### Finding the thickness of a film with (001) faces that gives ZrTiO4 (P2/c) a chosen minimum direct gap

The aim is to find the thickness of a film with (001) faces that brings the minimum direct gap of ZrTiO4 (P2/c) to 2.84 eV, to within 0.04 eV. Calculations use r2SCAN in the unnamed plane-wave code. We can run at 5.1, 7.6, 10.2 and 12.7 Å only.

The first run, at 12.7 Å, gives 2.70 eV. Since the opening run used a limiting setting and its value was too low, only one side is left to try. Running 7.6 Å next gives 2.86 eV. This lies within the tolerance of the target, so the search ends after two runs.